We seek, among 13 crystals that contain antimony, a crystal whose mean nearest-neighbour distance equals 2.42 Å to within 0.02 Å, calculating the mean nearest-neighbour distance of each candidate in turn with UPET using PET-OMAD-S.

Listed below is the known mean atomic mass of each candidate crystal.

| candidate | structure | mean atomic mass (u) |
|---|---|---|
| Al5GaSb6 | P3m1 | 77.93 |
| NbSbTe4 | Cmmm | 120.84 |
| BiSbO4 | P-4m2 | 65.79 |
| LiSbSe2 | Cm | 71.66 |
| Sb4Te3Se3 | Cm | 110.68 |
| SrGeSb | R3 | 94.00 |
| Ga3InSbP3 | Pmm2 | 67.33 |
| NaTlSb2S4 | C2/m | 74.89 |
| Cs2AgSbCl6 | Fm-3m | 70.81 |
| Al2GaSb3 | I-4m2 | 81.49 |
| Li4In2SbAs | Pmma | 56.76 |
| SrCaSbI | Pmmm | 94.09 |
| Mo6SbSe8 | R-3 | 88.62 |

Earlier results for crystals that contain antimony show that those with a higher mean atomic mass mostly have a larger mean nearest-neighbour distance, and this trend guided the choice of candidates.

1. The first calculation, for NbSbTe4, returns 2.80 Å.
2. Too high a result leads next to SrGeSb, whose mean atomic mass of 94.00 u is lower, and the calculation gives 2.84 Å.
3. With SrGeSb the search moves away from the target, which indicates that the mean atomic mass alone does not decide the outcome. Because the last value is too high, BiSbO4 is chosen next for its lower mean atomic mass of 65.79 u, yielding 2.18 Å.
4. Drawing a straight line through the two most recent results places the target at a mean atomic mass of roughly 76.05 u, which leads to NaTlSb2S4 (74.89 u) and a result of 2.69 Å.
5. The linear estimate points to a mean atomic mass of about 70.07 u, and among the crystals still available Cs2AgSbCl6, at 70.81 u, lies closest. It gives 2.86 Å.
6. The result for Cs2AgSbCl6 has moved away from the target, contrary to the rule of thumb, so the mean atomic mass is evidently not all that matters. As the result exceeds the target, the search turns to a crystal with a lower mean atomic mass, namely Ga3InSbP3 (67.33 u), and obtains 2.42 Å.

This value matches the target of 2.42 Å within the tolerance, so this crystal is the one sought.